Finding the biaxial strain in the (0001) plane at which Si4Ge3PbC2 (R3m) reaches a target density of states near the Fermi level

To find the biaxial strain in the (0001) plane that brings the density of states near the Fermi level of Si4Ge3PbC2 (R3m) to 0.221 states/eV per atom (tolerance 0.005 states/eV per atom), we ran a series of LDA calculations in CP2K 2026.2. Each structure had been relaxed with rev-vdW-DF2 before the present calculations. Within this study, runs can be made at -2.4, -1.2, 0, +1.2 and +2.4 % and at no other setting.

A first calculation at 0 % results in 0.238 states/eV per atom.

This is too high. Since one run does not show which direction to take, a second run was made at +1.2 %, giving 0.218 states/eV per atom. This lies within the tolerance, and the search for 0.221 states/eV per atom ended after two runs.